# Finding the pressure that gives ZrPbN2 (P3m1) a target lattice parameter c

Target: a lattice parameter c of 7.116 Å for ZrPbN2 (P3m1), within 0.020 Å. The setting varied is pressure, and each run is carried out with PBE+D3(BJ) in the unnamed code. Calculations can be carried out only at 0, 1.5, 3, 4.5 and 6 GPa, so any answer is restricted to these settings.

The search begins with a run at 0 GPa. The result is 7.296 Å. At this point the result is too high. It is known that pressure usually shortens the lattice parameters, so the search moves to 1.5 GPa, obtaining 7.105 Å. This lies within the tolerance, so the search ends. Interpolated between runs, the exact value of 7.116 Å corresponds to about 1.41 GPa.